This section searches 14 crystals that contain lead for a band gap of 0.8 eV within 0.1 eV. Each candidate is calculated in turn with PBE in CP2K.

The table below collects the formation energy of every candidate from earlier calculations.

| candidate | formation energy (eV/atom) |
|---|---|
| GePb2C (P6_3mc) | 1.006 |
| CaZr2PbO6 (Pmm2) | -2.831 |
| LiAg2Pb (Heusler) | -0.120 |
| CsTlPb2F6 (R3) | -2.312 |
| Ni3SnPbS2 (R-3m) | -0.328 |
| HfPbO4 (P-4m2) | -2.155 |
| La2SnPbO6 (I4/m) | -2.078 |
| V2Pb2O7 (Fd-3m) | -1.776 |
| Re6GePbC2 (P4/mmm) | 0.685 |
| Si3GePb4C8 (I-4m2) | 0.841 |
| SiSnPbC (Cm) | 0.613 |
| SnPbB12 (P4/mmm) | 0.159 |
| Sr2TiPbO6 (Amm2) | -2.336 |
| TiPbN2 (R-3m) | -0.401 |

Earlier results for crystals that contain lead show that those with a higher formation energy mostly have a smaller band gap. This guides the choice of candidates.

We calculate TiPbN2 first and obtain 0.0 eV.

We continue with V2Pb2O7, whose formation energy is lower at -1.776 eV/atom, because the last result is too low. This yields 0.2 eV.

This is too low, so we turn to a crystal with a lower formation energy: Sr2TiPbO6, with -2.336 eV/atom, which gives 0.9 eV.

This crystal meets the target of 0.8 eV, and the search stops.